### Target density in crystals of space group P4mm that contain platinum

This search looks for a density of 14.29 g/cm³, within 0.20 g/cm³, among 13 crystals of space group P4mm that contain platinum. Each candidate is calculated in turn, using MACE-MPA-0 in MACE.

For all candidates, the mean atomic mass is known in advance:

```
candidate      mean atomic mass (u)
Ta2Pt3Ir3B2                     155
MnFeNi9Pt                        70
CoNiPtRu                        103
Fe3CoPt                          84
Mn5Co3NiPt                       71
Fe2Pd3Pt3                       127
Pt2SiGe                         123
CoNi2Pt                          93
Co2NiPtSi2Ge2                    72
VPtRu3Si5                        69
MnCoNi9Pt                        70
Al7NiPt2Ru4                      74
Hf2Co3Pt3B2                     114
```

For crystals of space group P4mm that contain platinum, earlier results link the two properties. Those with a higher mean atomic mass mostly have a higher density. The next candidate is chosen on this basis.

First we calculate CoNiPtRu. The density is 13.29 g/cm³.

Below the target, so we move to a higher mean atomic mass. Hf2Co3Pt3B2 has 114 u and gives 14.14 g/cm³.

This crystal is the match. The search took two runs.